Problem: find the biaxial strain in the (110) plane for which the density of Ba2HfTiO6 (P4/mmm) is 7.33 g/cm³, within 0.02 g/cm³. Method: calculations with LDA, carried out in VASP 6.6.1. Keep in mind that the crystal can be computed at -1.6, -0.8, 0, +0.8 and +1.6 % only.

We start at −1.6 %. The result is 7.66 g/cm³. It is known that stretching a crystal usually lowers its density. Since the value so far is too high, this points the search toward 0 %, and that setting gives 7.50 g/cm³.

A straight line through the last two runs reaches the target at about +1.70 %. The nearest available setting is +1.6 %, which gives 7.34 g/cm³. With 7.34 g/cm³ at +1.6 %, the target is met. In all, three runs were needed.